Finding the biaxial strain in the (0001) plane that gives BaAg5 (P6/mmm) a target volume per atom

For BaAg5 (P6/mmm), I searched for the biaxial strain in the (0001) plane that brings the volume per atom to 21.4 Å³ ± 0.1 Å³. All runs used PBEsol in VASP. I can only run calculations at the following settings: -1.6, -0.8, 0, +0.8 and +1.6 %.

I started at 0 % and obtained 21.7 Å³. The value so far is too high. Since stretching a crystal usually gives it more volume, I moved to -1.6 %, which gave 21.4 Å³. The result lies within the tolerance of the target, so no further runs are needed.